### Biaxial strain in the (001) plane and the density of Y2ZrO5 (C2/c)

This section asks one question. What biaxial strain in the (001) plane gives Y2ZrO5 (C2/c) a density of 4.93 g/cm³, within 0.01 g/cm³? Runs with MACE-MPA-0+D3(BJ) in MACE 0.3.16 settle it. The calculations can be done at 0, +0.75, +1.5 and +2.25 % only.

A first run at +2.25 % gives 4.89 g/cm³.

The current result is too low. Because stretching a crystal usually lowers its density, the search turned to +1.5 %, which gave 4.93 g/cm³. This matches the target within the tolerance, so the search ends after two runs.